Search of films that contain scandium for a target ionisation energy

Among 8 films that contain scandium, one with an ionisation energy of 6.520 eV, within 0.100 eV, is sought. Calculations use PBE in the unnamed code, one candidate per run. Mean nearest-neighbour distance for each candidate, from earlier calculations:

| candidate | crystal structure | film | mean nearest-neighbour distance (Å) |
|---|---|---|---|
| Y2ScAlO6(11-20) | P-6m2 | 3.5 Å | 1.9586 |
| Sc2AlN3(110) | I4/mmm | 8.8 Å | 2.0767 |
| Sc2SeC(11-20) | R3m | 7.6 Å | 2.2057 |
| Y2ScInN4(100) | I-4m2 | 7.2 Å | 2.3019 |
| YSc3Ga2In3N9(010) | – | 7 Å, Ga at the surface | 2.2075 |
| Sc4InN5(110) | I4/mmm | 6.8 Å | 2.2094 |
| ScAlO3(11-20) | R3c | 10.2 Å | 1.8980 |
| ScAlGaN3(010) | C2/c | 4.6 Å | 2.0635 |

Earlier results for films that contain scandium show that a larger mean nearest-neighbour distance mostly goes with a lower ionisation energy. This guides the choice among films that contain scandium.

1. Candidate 1: Sc2AlN3(110). Result: 3.610 eV.
2. To raise the value, a crystal with a smaller mean nearest-neighbour distance is taken: ScAlO3(11-20), at 1.8980 Å. Its result is 6.673 eV.
3. Since the value exceeds the target, Y2ScAlO6(11-20) is chosen next for its larger mean nearest-neighbour distance of 1.9586 Å. Result: 5.908 eV.

Search closed without a match. The results so far and the search rule place the wanted crystal at a mean nearest-neighbour distance between 1.8980 Å and 1.9586 Å. None of the untried candidates falls in that interval. Closest result: ScAlO3(11-20), at 6.673 eV.